# Selecting from crystals that contain cobalt by their densities

Among 14 crystals that contain cobalt, we look for one whose density comes to 9.864 g/cm³, allowing 0.100 g/cm³. The density is obtained with optB86b-vdW in VASP 6.6.1, candidate by candidate. For every candidate the mean atomic mass is known in advance. The values are given below.

| candidate | structure | mean atomic mass (u) |
|---|---|---|
| CoW2 | Fmmm | 142 |
| MnCo | CsCl type | 57 |
| TiCo | R-3m | 53 |
| TiCo6Mo | P-6m2 | 62 |
| CoAg | WC type | 83 |
| ZnCo | WC type | 62 |
| TaAlCoCu | Pmm2 | 83 |
| MnFeCo6 | P4/mmm | 58 |
| KCoF3 | P4/mmm | 31 |
| CoPd3Si3Ge | Pm | 67 |
| Mn3GaCo3Pb | P4mm | 77 |
| Co2SiGe | P2_1/m | 55 |
| CoPtSeO | R3m | 87 |
| MnCo | WC type | 57 |

Among crystals that contain cobalt, a higher mean atomic mass has mostly gone together with a higher density in earlier results, and the search makes use of this.

For CoPd3Si3Ge, the first candidate, the calculation gives 7.747 g/cm³. This is too low, so a crystal with a higher mean atomic mass comes next: CoAg, with 83 u. It gives 9.818 g/cm³. The crystal sought is therefore this one, found within the tolerance of the target after two runs.